For Ni2PdPtSi4 (Pm), we seek the biaxial strain in the (001) plane that brings the volume per atom to 13.77 Å³, allowing a deviation of 0.02 Å³. The values come from MACE calculations with MACE-MPA-0. Calculations are available at -2, -1, 0, +1 and +2 % and at no other settings.

At 0 %, the starting point, the result is 13.64 Å³. So far the result is too low. It is known that stretching a crystal usually gives it more volume, and this points the search toward +1 %. The value there is 13.77 Å³. Here the result agrees with the target of 13.77 Å³ to within the tolerance, and the search closes after two runs.